### Finding a match for a given band gap in crystals of space group Pnnm

Task: find which of 8 crystals of space group Pnnm has a band gap of 1.2 eV, within 0.2 eV. The band gap is calculated for one candidate at a time, with r2SCAN+D4 in the unnamed plane-wave code.

For every candidate, the mean atomic mass is known in advance. It is given below.

| candidate | mean atomic mass (u) |
|---|---|
| AlSe | 53.0 |
| CaI2 | 98.0 |
| InSe | 96.9 |
| GaS | 50.9 |
| CaF2 | 26.0 |
| CaCl2 | 37.0 |
| GaSe | 74.3 |
| CaBr2 | 66.6 |

For crystals of space group Pnnm, earlier results show a trend: those with a higher mean atomic mass mostly have a smaller band gap. The search uses this. First candidate: AlSe. Its band gap is 1.9 eV. Too high, so we look for a higher mean atomic mass. GaSe has 74.3 u. It gives 1.6 eV. Too high. We choose InSe, with a higher mean atomic mass of 96.9 u. It gives 1.1 eV. That matches the target of 1.2 eV. This is the crystal sought.